### Finding a crystal with a set band gap among crystals that contain tin

Which of these 14 crystals that contain tin has a band gap of 1.81 eV, to within 0.20 eV? We work through them one at a time with mBJ in VASP. Before these calculations, all structures had been relaxed with PBEsol. We have the mean atomic mass for all candidates in hand. Here it is.

| candidate | structure | mean atomic mass (u) |
|---|---|---|
| Si2GeSnO8 | Immm | 31.3 |
| Zr4Zn3SnO12 | Im-3 | 43.6 |
| Mg2SiSnN4 | I-4 | 31.4 |
| MgSnO3 | R3m | 38.2 |
| GeSn3O8 | Cmmm | 46.4 |
| CdSnSeS | R3m | 85.5 |
| ZrHf2SnO8 | P-4m2 | 57.9 |
| SnPbBi2O6 | R32 | 84.0 |
| SiGeSnO6 | P2 | 35.0 |
| Si7Sn | Cm | 39.4 |
| HfSn3O8 | P2 | 55.2 |
| Cu2HgSnSe4 | I-42m | 95.3 |
| SiGeSn2O8 | P1 | 38.8 |
| HfSiGeSnO8 | I-4m2 | 43.8 |

To pick candidates we lean on earlier results for crystals that contain tin: those with a higher mean atomic mass mostly have a smaller band gap.

The first candidate is SiGeSnO6. Its band gap comes out as 5.14 eV.

Too high. The next candidate is SnPbBi2O6, with a higher mean atomic mass of 84.0 u, and it gives 1.70 eV.

That meets the target of 1.81 eV within the tolerance, and the search stops here.